Search across 11 crystals that contain silicon. Target formation energy: −0.745 eV/atom ± 0.070 eV/atom. Each candidate is run with SevenNet-0 in SevenNet 0.13.0. Mean nearest-neighbour distance of the candidates, from earlier calculations:

| candidate | structure | mean nearest-neighbour distance (Å) |
|---|---|---|
| ZrHfSi2O8 | Immm | 1.8515 |
| Rh2SiGe | Pmc2_1 | 2.4423 |
| CoSiGe | P4/mmm | 2.3700 |
| SnSiO4 | Cmmm | 1.8582 |
| Ni2Pt4IrRuSi8 | Cm | 2.4045 |
| TiTaSiC | R3m | 2.2763 |
| SiGeSn2O8 | C2 | 1.7458 |
| Mg4SiGeSn2N8 | P1 | 1.9228 |
| SiGe3O8 | C2 | 1.7073 |
| CaLi4CdSi2 | R-3m | 2.6933 |
| ZnSiSb2 | P3m1 | 2.6031 |

Earlier results for crystals that contain silicon show that a larger mean nearest-neighbour distance mostly comes with a higher formation energy. This guides the choice of candidate.

Run 1, CoSiGe: −0.337 eV/atom.

This is too high, so a crystal with a smaller mean nearest-neighbour distance comes next: TiTaSiC, whose mean nearest-neighbour distance is 2.2763 Å. It gives −0.767 eV/atom.

This crystal meets the target within tolerance. The search stops here.